**Matching a set density within crystals that contain arsenic**

One candidate at a time, calculations with SCAN in VASP determine the density until one of 14 crystals that contain arsenic gives 8.3 g/cm³ within 0.3 g/cm³.

Each candidate comes with a known mean atomic mass, given below.

| candidate | mean atomic mass (u) |
|---|---|
| LiMgAs (half-Heusler) | 35.39 |
| NbPbAsO6 (P312) | 52.34 |
| BiSb6As (R3m) | 126.81 |
| Ta3NbAs3P (C2) | 111.44 |
| GaIn4AsP4 (Imm2) | 72.78 |
| ZnBeSn2As4 (I-42m) | 76.44 |
| Au3As (Cu3Au type) | 166.46 |
| AlBAs2 (R3m) | 46.91 |
| ScAs (rock salt) | 59.94 |
| Sr2Pd4BiAsP2 (Amm2) | 94.68 |
| AlGaSbAs (P3m1) | 73.35 |
| AlInSbAs (P3m1) | 84.62 |
| Au3AsSe3 (R3c) | 128.96 |
| Ag3As (Cu3Au type) | 99.63 |

For crystals that contain arsenic, earlier results link a higher mean atomic mass to a higher density in most cases. The choice of the next candidate follows this trend. The first candidate is AlBAs2. Its density is 4.3 g/cm³. Since the value lies below the target, the search picks AlInSbAs, whose mean atomic mass of 84.62 u is higher. It gives 4.9 g/cm³. Too low. A candidate with a higher mean atomic mass follows, namely BiSb6As at 126.81 u, and yields 7.0 g/cm³. A linear estimate from the last two results places the target near a mean atomic mass of 152.93 u. The closest candidate left is Au3As, at 166.46 u, which yields 15.8 g/cm³. By a linear estimate, the target corresponds to a mean atomic mass of about 132.67 u. Of the candidates left, Au3AsSe3 with 128.96 u comes closest and returns 9.0 g/cm³. The search ends without a match. The results so far and the rule that guides the search place the wanted crystal at a mean atomic mass between 126.81 u and 128.96 u, but no untried candidate falls in that range. The closest result belongs to Au3AsSe3, at 9.0 g/cm³.